Selecting from crystals of space group P-6m2 by density

The task is to find, among 8 crystals of space group P-6m2, one whose density equals 6.02 g/cm³ within 0.20 g/cm³. Calculations with PBE+D3(BJ) in the unnamed plane-wave code are done one candidate at a time. The mean atomic mass requires no new calculation. The table shows it for every candidate.

| candidate | mean atomic mass (u) |
|---|---|
| NbVW2Se4S4 | 79.6 |
| VMoS4 | 45.9 |
| ScNbS4 | 44.4 |
| TaSnTe2S2 | 103.2 |
| ReWSe4 | 114.3 |
| InTe | 121.2 |
| TaMoI2N2 | 93.1 |
| ZnSnN2 | 53.0 |

Earlier results for crystals of space group P-6m2 show a pattern. Those with a higher mean atomic mass mostly have a higher density. This guides the choice of candidates. The search starts with TaSnTe2S2, which gives 7.36 g/cm³. This is too high. The next candidate should have a lower mean atomic mass. We take NbVW2Se4S4, with a mean atomic mass of 79.6 u. It gives 7.09 g/cm³. The value is too high. A lower mean atomic mass is called for, so ZnSnN2 comes next (53.0 u). The result is 5.91 g/cm³. This crystal meets the requirement, and the search ends.